# Finding the biaxial strain in the (0001) plane that gives MgZnSe2 (P6_3mc) a chosen volume per atom

For MgZnSe2 (P6_3mc), which biaxial strain in the (0001) plane gives a volume per atom of 24.6 Å³, within 0.1 Å³? We answer this with calculations in VASP, using LDA. Runs are possible at 0, +1.2, +2.4 and +3.6 % and at no other settings.

We begin at 0 %, which gives 23.5 Å³. So far the result is too low. Given that stretching a crystal usually gives it more volume, the setting on the side indicated is +1.2 %, and it yields 23.8 Å³. From the last two runs, a linear estimate places the target near +4.4 %. The run at +3.6 %, the nearest available, yields 24.5 Å³. Since this is close enough to 24.6 Å³, the search ends at this point.